## Matching a wanted defect formation energy within oxygen interstitials

The question is which of 11 oxygen interstitials has a defect formation energy of -3.874 eV, within 0.300 eV. I calculated the defect formation energy one candidate at a time with PBEsol in Quantum ESPRESSO 7.5. Here is the maximum shift of a host atom for each candidate, taken from earlier calculations:

| candidate | crystal structure | defect | max. shift of a host atom (Å) |
|---|---|---|---|
| AlGaIn2O6 | P-6m2 | O interstitial, cell of 31 atoms | 0.795 |
| Ga2InN3 | P-3m1 | O interstitial, cell of 25 atoms | 0.691 |
| ZrO2 | P4_2/nmc | O interstitial, cell of 49 atoms | 0.918 |
| Si | diamond | O interstitial, cell of 33 atoms | 0.403 |
| Hf2Cu | I4/mmm | O interstitial, cell of 28 atoms | 0.118 |
| K2GeF6 | P-3m1 | O interstitial, cell of 28 atoms | 0.920 |
| Al | fcc | O interstitial, cell of 28 atoms | 0.135 |
| TiSnPb2O6 | I4mm | O interstitial, cell of 31 atoms | 0.586 |
| NbVC2 | R-3m | O interstitial, cell of 29 atoms | 0.330 |
| Al2GaInO6 | R3 | O interstitial, cell of 41 atoms | 0.771 |
| YAuO2 | P6_3/mmc | O interstitial, cell of 33 atoms | 0.443 |

Earlier results for oxygen interstitials suggest that the defect formation energy is mostly higher when the maximum shift of a host atom is larger. That guided my choice. The first run, on the O interstitial in TiSnPb2O6, gives 3.523 eV. Since the value is too high, the next choice is the O interstitial in Hf2Cu, whose maximum shift of a host atom is smaller at 0.118 Å. The result is -4.418 eV. Linearly, the last two results point to a maximum shift of a host atom of about 0.150 Å. The nearest remaining crystal is the O interstitial in Al with 0.135 Å. It comes out at -3.554 eV. After three runs, I have to stop here without a match. Going by the results so far and the rule I used to choose candidates, the crystal I'm after should have a maximum shift of a host atom between 0.118 Å and 0.135 Å, but none of the candidates I haven't tried yet falls in that range. The closest I got was -3.554 eV for the O interstitial in Al.